Finding the strain along [010] under uniaxial stress at which BiSbTe3 (P2/m) reaches a target volume per atom

At which strain along [010] under uniaxial stress does the volume per atom of BiSbTe3 (P2/m) reach 32.99 Å³, within 0.02 Å³? We answer this with PBE+D3(BJ) calculations in GPAW. The available settings are 0, +1, +2 and +3 %. Runs at any other setting are not possible.

The first run, at 0 %, gives 32.87 Å³.

So far the result is too low. Because stretching a crystal usually gives it more volume, the next setting is +2 %. It gives 33.10 Å³.

The linear estimate from the last two runs is about +1.0 %. The closest setting we can use is +1 %. There the result is 32.99 Å³.

It is within the tolerance. So three runs were enough to reach the target.